## Ti2NbCN2 (Amm2): setting the volume per atom by biaxial strain in the (100) plane

The question is which biaxial strain in the (100) plane brings the volume per atom of Ti2NbCN2 (Amm2) to 9.92 Å³, within 0.02 Å³. Calculations with PBEsol in SIESTA 5.4.2 answer it. Runs are possible only at -1, -0.5, 0, +0.5 and +1 %.

First setting: 0 %. Result: 9.99 Å³.

So far the result is too high. Since stretching a crystal usually gives it more volume, the next setting is -0.5 %. It gave 9.91 Å³. The result lies within the tolerance. No further runs are needed.